Strain along [010] under uniaxial stress as a means of setting the band gap of AlGaInP3 (Cm)

Using VASP and PBE, a series of runs was performed on AlGaInP3 (Cm) to locate the strain along [010] under uniaxial stress at which its band gap equals 1.475 eV within 0.010 eV. Only the following settings can be computed: -4.5, -3, -1.5 and 0 %.

The search begins at -4.5 %, where the result is 1.230 eV.

With the first run at the outermost setting and its value too low, only settings on the opposite side are left to consider. The next run, at -1.5 %, gives 1.446 eV.

The previous step approached the target without reaching it. A run further along, at 0 %, gives 1.476 eV.

This value meets the target within the tolerance, and the search is therefore complete.